Finding the pressure that gives NaNO3 (R-3c) a chosen minimum direct gap

Which pressure gives NaNO3 (R-3c) a minimum direct gap of 3.394 eV? A deviation of up to 0.004 eV is accepted. The minimum direct gap is calculated with LDA in CP2K 2026.2. Only 0, 2.5, 5 and 7.5 GPa are open to calculation.

A first calculation at 0 GPa gives 3.322 eV.

The result is too low, and the first run sat at the edge of the range. So only one direction is left. Running 5 GPa gives 3.392 eV. This is within the tolerance. The search ends.